Using PBE+rVV10L in VASP, the band gap is calculated for candidates from a set of 11 crystals of the CdI2 type, one after another, until one reaches 3.533 eV within 0.200 eV.

For each candidate, the volume per atom has already been calculated. These values are given in the table that follows.

| candidate | volume per atom (Å³) |
|---|---|
| ZrSe2 | 25.592 |
| MgCl2 | 23.021 |
| Nb2C | 14.049 |
| MoSe2 | 20.781 |
| TiSe2 | 21.707 |
| SnS2 | 23.640 |
| PtSe2 | 20.763 |
| MgI2 | 34.998 |
| MgBr2 | 27.444 |
| HfSe2 | 25.395 |
| HfTe2 | 29.987 |

Earlier results for crystals of the CdI2 type show that those with a larger volume per atom mostly have a larger band gap. This guides the choice of candidates.

1. The calculation for SnS2, the first candidate, gives 1.380 eV.
2. Because the last result is too low, the search moves to a crystal with a larger volume per atom, namely HfTe2 (29.987 Å³). The result is 0.000 eV.
3. The result for HfTe2 moved away from the target, against the rule of thumb, so the volume per atom is not the only factor that matters. The search continues. Because the last result is too low, the search moves to a crystal with a larger volume per atom, namely MgI2 (34.998 Å³). The result is 3.494 eV.

Since this result is within the tolerance of the target value, the search among the candidates is complete.